The aim is to set the pressure so that Al4Sb3As (Cmmm) reaches a lattice parameter b of 13.2715 Å, to within 0.0400 Å. Calculations with PET-OMat-S in UPET are used for this. We can only run the calculations at 0, 2, 4 and 6 GPa.

The first run is at 0 GPa. It gives 13.9147 Å. The result so far is too high. Physics gives a guide here: pressure usually shortens the lattice parameters. Following it, we choose 2 GPa and obtain 13.2826 Å. The target is met, so the search finishes.